## Finding the biaxial strain in the (0001) plane that gives MgBr2 (CdI2 type) a set band gap

Using PBE+D3(BJ) in GPAW 26.7.0, we searched for the biaxial strain in the (0001) plane giving a band gap of 4.52 eV for MgBr2 (CdI2 type), to within 0.01 eV. The available runs covered -1, -0.5, 0, +0.5 and +1 % and no other settings.

Starting at 0 %, we obtained 4.38 eV. The result fell short of the target. To find the direction, a second run followed at +1 %, which gave 4.25 eV.

Following a straight line through the previous two runs to about -1.08 %, we ran at the nearest setting, -1 %, and obtained 4.52 eV. This was within the tolerance, and the search ended after three runs.